Finding the share of Mg replaced by Ca at which MgC2 (P4_2/mnm) reaches a given lattice parameter c

In this example, the share of Mg replaced by Ca is sought at which the lattice parameter c of MgC2 (P4_2/mnm) reaches 5.23 Å, within 0.02 Å. The question is answered by calculations with PET-OMAD-S in UPET. Calculations can be run only at the following settings: 0, 37.5, 62.5, 87.5 and 100 %.

The first run is made at 100 %, and a value of 5.28 Å is obtained. The first run was made at an end of the range, and the value obtained was too high. Only the settings on one side therefore remain, so 87.5 % is tried next. It gives 5.23 Å. The difference from the target, 5.23 Å, is now within the tolerance, so the search can be ended.